**Search among crystals that contain carbon for a target elastic constant C11**

Task: find which of 14 crystals that contain carbon has an elastic constant C11 of 102 GPa, within 20 GPa. The elastic constant C11 is calculated for one candidate at a time with PBE in the unnamed code. The candidates and their formation energies, as obtained in earlier calculations, are listed here.

| candidate | structure | formation energy (eV/atom) |
|---|---|---|
| Zr3Ta2C5 | R-3m | -0.858 |
| TiZnCS | R3m | -0.154 |
| Sc2Ni3Ru3C2 | P-4m2 | -0.303 |
| Lu2Sc6CN | Fm-3m | -0.337 |
| HgPd3C | Pm-3m | 0.119 |
| GeSn4C3 | P-43m | 0.790 |
| Zr6CN3 | R3 | -1.238 |
| ScTl3C3 | P6_3/mmc | 1.044 |
| CO2 | P4_12_12 | -0.830 |
| HfWC2 | P4/mmm | -0.405 |
| GaFe3C | Pm-3m | -0.093 |
| Si3Ge2C | P3m1 | 0.333 |
| Ge2Sn3C | P3m1 | 0.485 |
| HfSiC2 | P6_3mc | -0.077 |

Guiding rule, from earlier results for crystals that contain carbon: the formation energy and the elastic constant C11 mostly move in opposite directions, so a higher formation energy points to a lower elastic constant C11.

Starting with Si3Ge2C, the calculated elastic constant C11 is 146 GPa. Since the result is above target, Ge2Sn3C is chosen for its higher formation energy of 0.485 eV/atom. It gives 96 GPa. This crystal meets the target, and no further candidates need to be checked.